Searching crystals of space group P-3m1 for a target volume per atom

The aim is to find, among 15 crystals of space group P-3m1, one with a volume per atom of 14.17 Å³, to within 0.60 Å³. Candidates are calculated one after another with r2SCAN, using GPAW. The table below gives the known mean atomic mass of each candidate.

```
candidate,mean atomic mass (u)
Nb4AlRuC2,65.5
K3MgCd2F9,35.8
SrCd2Si2,73.7
Mg2CdN2,37.8
BaGa2Au3,144.6
Hf4Nb2CN5,81.8
BeAl2C2,17.4
WMo2N3,69.6
HfTiNbN3,60.2
Y2PTe2S,82.7
Ga3Pt2,119.9
CsLiI2,98.4
SrGa2H2,45.8
TaNbC,95.3
Ca3SeO2,38.5
```

Among crystals of space group P-3m1, a higher mean atomic mass has mostly gone with a larger volume per atom in earlier results. The search uses this to pick candidates.

Candidate 1 is HfTiNbN3. The calculation gives 10.65 Å³.

That is below the target, so the next candidate has a higher mean atomic mass: SrCd2Si2, at 73.7 u. It gives 25.32 Å³.

A linear estimate through the last two points gives a mean atomic mass of about 63.4 u. The remaining crystal closest to that is Nb4AlRuC2, at 65.5 u. It comes out at 14.16 Å³.

The result is within the tolerance. This is the crystal we were searching for.